The question is which of 10 crystals that contain indium has a volume per atom of 18.03 Å³, within 0.50 Å³. Candidates were calculated one after another with PBE using the unnamed code.

The mean atomic mass of each candidate is already known and is listed below.

| candidate | structure | mean atomic mass (u) |
|---|---|---|
| In3SbTe2 | P6mm | 120.2 |
| InGe3O3 | Cm | 54.4 |
| In3P2 | P1 | 81.3 |
| In3GeO2 | P4/mmm | 74.8 |
| InAs3 | Im-3m | 84.9 |
| Al3Ga5In2Tl2N12 | P1 | 51.5 |
| GaIn3P4 | I-42m | 67.3 |
| ZnInC2N2 | P-1 | 38.7 |
| In2GeO3 | P4/mmm | 58.4 |
| TiIn2 | fluorite | 92.5 |

Among crystals that contain indium, a higher mean atomic mass has been found in earlier results to go mostly with a larger volume per atom, and the choice of candidates was guided accordingly. The search was begun with Al3Ga5In2Tl2N12, for which 13.06 Å³ was obtained. As the value fell short of the target, In3GeO2, whose mean atomic mass is higher at 74.8 u, was calculated next and gave 29.72 Å³. A straight line through the last two results places the target at a mean atomic mass of about 58.5 u. Of the remaining candidates, In2GeO3 comes nearest (58.4 u), and it gave 18.91 Å³. A straight line through the last two results indicates a mean atomic mass near 57.1 u. Among those left, InGe3O3 (54.4 u) is nearest and gave 18.75 Å³. The search for a crystal with a target of 18.03 Å³ ended without success. It was inferred from the results and from the guiding rule that the mean atomic mass of such a crystal should lie between 51.5 u and 54.4 u. No untried candidate was available in this range, and the closest result recorded was InGe3O3's, at 18.75 Å³.